### Screening crystals that contain caesium for a target effective electron mass

The aim is to find which of 9 crystals that contain caesium has an effective electron mass of 0.215 mₑ, within 0.020 mₑ. The effective electron mass is calculated with SCAN in VASP, one candidate at a time. Earlier calculations provide the minimum direct gaps below for the candidates.

\begin{tabular}{lr}
\hline
candidate & minimum direct gap (eV) \\
\hline
Cs2PtCl6 (Fm-3m) & 2.42 \\
CsMnSb (P4/nmm) & 0.93 \\
CsGeCl3 (cubic perovskite) & 0.96 \\
CsAu3S2 (P-3m1) & 2.41 \\
CsPbBr3 (Pnma) & 3.28 \\
CsGeBr3 (cubic perovskite) & 0.63 \\
CsGeI2Br (P4/mmm) & 0.52 \\
CsLi2Sb (Heusler) & 1.53 \\
CsGeI3 (cubic perovskite) & 0.48 \\
\hline
\end{tabular}

In crystals that contain caesium, earlier results link a larger minimum direct gap mostly to a larger effective electron mass. This trend guides which candidate comes next. The first candidate is CsPbBr3 (Pnma), with an effective electron mass of 0.700 mₑ. Too high, so we move to a smaller minimum direct gap: CsLi2Sb, with 1.53 eV, gives 0.379 mₑ. A straight line through the last two points meets the target at a minimum direct gap of about 0.64 eV, so CsGeBr3 (0.63 eV) is next. It gives 0.112 mₑ. A linear estimate from the last two results gives a minimum direct gap of about 0.98 eV. The closest remaining candidate, CsGeCl3 at 0.96 eV, yields 0.166 mₑ. Search outcome: none found. The rule guiding the search, together with the values obtained so far, points to a minimum direct gap from 0.96 eV to 1.53 eV. None of the remaining candidates lies in this interval. The nearest value, 0.166 mₑ, was obtained for CsGeCl3.